The goal is the share of Ni replaced by Fe at which NiSb (NiAs type) has a density of states near the Fermi level of 0.519 states/eV per atom, to within 0.006 states/eV per atom. Each run uses PBEsol in VASP. Calculations can be done for 0, 6.25, 12.5 and 25 % and for no other setting.

We start at 12.5 % and get 0.584 states/eV per atom. The value is too high. One run cannot tell the direction. We try 6.25 % next and get 0.541 states/eV per atom.

The step helped but fell short. Continuing to 0 % gives 0.521 states/eV per atom. The target is 0.519 states/eV per atom, and this result lies within the tolerance. We stop here.